The search concerns 13 crystals of three elements, of which one with a maximum zone-centre phonon frequency without LO shift of 188.3 cm⁻¹ (within 20.0 cm⁻¹) is wanted. Each maximum zone-centre phonon frequency without LO shift is calculated separately with MACE-MPA-0 in MACE. Each candidate is listed below with its mean atomic mass, known in advance.

| candidate | structure | mean atomic mass (u) |
|---|---|---|
| Co4IrSi10 | C2/m | 47.3 |
| Al2SeO2 | I4/mmm | 33.0 |
| Ti4Ag3Ir | P4/mmm | 88.4 |
| Fe2Co3Pt | Cmmm | 80.6 |
| Zn3Ni10Si3 | Amm2 | 54.2 |
| Zn2HgS3 | I2_12_12_1 | 71.3 |
| LaGd3S6 | P3m1 | 80.3 |
| CsAgO | Cmcm | 85.6 |
| Zn5CuO6 | P31m | 40.5 |
| ZnSnO2 | P4/mmm | 54.0 |
| NbRu6Mo | P-6m2 | 99.4 |
| TaVO4 | P2_1 | 49.3 |
| Pd4SiGe | C2/m | 87.7 |

The choice is guided by earlier results for crystals of three elements, in which those with a higher mean atomic mass mostly have a lower maximum zone-centre phonon frequency without LO shift.

Zn2HgS3 is calculated first and yields 296.9 cm⁻¹. The result exceeds the target, and a candidate with a higher mean atomic mass is therefore chosen, namely Pd4SiGe (87.7 u). It yields 295.9 cm⁻¹. Too high a value is obtained, so the search moves to a higher mean atomic mass. For NbRu6Mo, with 99.4 u, the result is 195.6 cm⁻¹. With this result, the search is concluded. This crystal meets the target.